The question is which of 9 crystals that contain nitrogen has a mean nearest-neighbour distance of 2.2104 Å, within 0.0200 Å. The mean nearest-neighbour distance is calculated for one candidate at a time with r2SCAN in the unnamed code. The mean atomic mass, known beforehand for all candidates, is given in the table below.

```
candidate	structure	mean atomic mass (u)
HfTiN2	R3m	63.59
Nb4CN2	I4/mmm	58.81
WMo3N4	Fdd2	65.96
ZrTaN2	Pmma	75.05
Si5GeN8	I-4	23.22
Zr2TiZn3N6	P31m	42.54
Ti3N2	R-3m	34.32
Hf3Ta5N8	Amm2	97.02
CsCSN	Pnma	47.75
```

The choice of candidates is guided by earlier results for crystals that contain nitrogen, in which a higher mean atomic mass has mostly gone together with a larger mean nearest-neighbour distance.

Starting with HfTiN2, the calculation gives 2.0251 Å. That is too low, so the next candidate should have a mean atomic mass that is higher: Hf3Ta5N8, with 97.02 u. It gives 2.2141 Å. That matches the target of 2.2104 Å, and the search ends after two runs.